We want the shear strain ε_xy at which MgS (rock salt) has a band gap of 3.24 eV. A deviation of up to 0.01 eV is acceptable. The calculations use r2SCAN in the unnamed code. Runs are available only at 0, +0.29, +0.57, +0.86, +1.14, +1.43, +1.71 and +2 %.

The starting point is +1.14 %. There the value is 3.33 eV. The value lies above the target. One point does not fix the direction. So we try +0.57 % next, which gives 3.40 eV.

A straight line through the last two runs reaches the target at about +1.87 %. The nearest available setting is +2 %. It gives 3.19 eV. The last two runs define a straight line. That line hits the target at roughly +1.66 %. The run at +1.71 %, the nearest setting, gives 3.24 eV. The result is close enough to 3.24 eV. The search is complete after four runs.